Using share of Ge replaced by Si to adjust the density of Ge (diamond)

For Ge (diamond), the density depends on the share of Ge replaced by Si. We look for the setting that gives 5.315 g/cm³, within 0.200 g/cm³, using Tersoff in LAMMPS 22 Jul 2025. Only a fixed set of settings can be run: 0, 37.5, 62.5, 87.5 and 100 %.

At 37.5 %, the starting point, the value comes out as 4.299 g/cm³. This falls short of the target. A single run cannot tell us which way to move, so we add a run at 62.5 %. It gives 3.550 g/cm³. The last two runs define a straight line. It meets the target at about 4 %, so we take the nearest setting, 0 %. The result is 5.330 g/cm³. This meets the target of 5.315 g/cm³ within the tolerance. The search took three runs.